The aim was a mean nearest-neighbour distance of 1.809 Å for ScAgC2 (P4/nmm), within 0.001 Å, by adjusting the pressure. All runs were PET-MAD-S 1.6 calculations in UPET. The set-up only allows runs at 0, 2, 4 and 6 GPa, so I can't check any intermediate values.

The first run, at 4 GPa, gave 1.803 Å.

So far the value had come out too low. As pressure usually brings the atoms closer together, the sensible next step was 2 GPa, and that run gave 1.809 Å.

That falls within the tolerance, so no further runs were needed.